# Crystals of space group P-6m2 and their elastic constants C13: finding the one we needed

The question was which of 10 crystals of space group P-6m2 had an elastic constant C13 of 22.05 GPa, within 0.80 GPa. We calculated the elastic constant C13 one candidate at a time, with PET-MAD-S 1.6+D3(BJ) in UPET 0.3.1. From earlier calculations we already had the formation energy of each candidate, listed below.

| candidate | formation energy (eV/atom) |
|---|---|
| GaInSeS | -0.70 |
| Ga2TeSe | -0.54 |
| Y4As2S3 | -1.95 |
| Y5AlAs6 | -1.31 |
| GaInTeSe | -0.56 |
| WTeSe | -0.33 |
| WMoSe2S2 | -0.87 |
| MgZnSe2 | -1.02 |
| GaSe | -0.69 |
| InTe | -0.47 |

For crystals of space group P-6m2, earlier results suggested that when the formation energy was higher, the elastic constant C13 was mostly lower. That steered the choice.

First up was Y4As2S3. Its elastic constant C13 was 31.26 GPa.

Since the result was above the target, we moved to a higher formation energy and took Y5AlAs6 (-1.31 eV/atom), which gave 21.61 GPa.

That matched the target of 22.05 GPa, and the search ended after two runs.